The target is a Young's modulus of 100 GPa, within 8 GPa. The candidates are 14 crystals of space group Pmm2 that contain phosphorus. One candidate at a time is calculated with MACE-MPA-0 in MACE 0.3.16. The formation energy of every candidate is known from earlier calculations. It is listed below.

```
candidate	formation energy (eV/atom)
Zn3AsP	-0.1119
GaTlAsP	-0.0834
AlSb3P4	0.0105
Mg2CdAsP	-0.3628
Al2InBSb2AsP	-0.0077
Al3B3AsP5	-0.2100
Ga3InSbAs2P	-0.2753
Nb2AsP	-0.8008
AlInAsP	-0.3832
Al8AsP7	-0.6152
TaNbAsP	-0.7453
GaInSbP	-0.1811
Al4As3P	-0.5195
Ga4SbAs2P	-0.3035
```

This search draws on earlier results for crystals of space group Pmm2 that contain phosphorus. In those, the Young's modulus was mostly lower when the formation energy was higher. The next candidate is chosen accordingly.

Candidate one is AlInAsP. The calculated value is 82 GPa.

The value is too low. The search moves to a lower formation energy. For Al4As3P, with -0.5195 eV/atom, the result is 99 GPa.

This crystal meets the target of 100 GPa. The search ends here.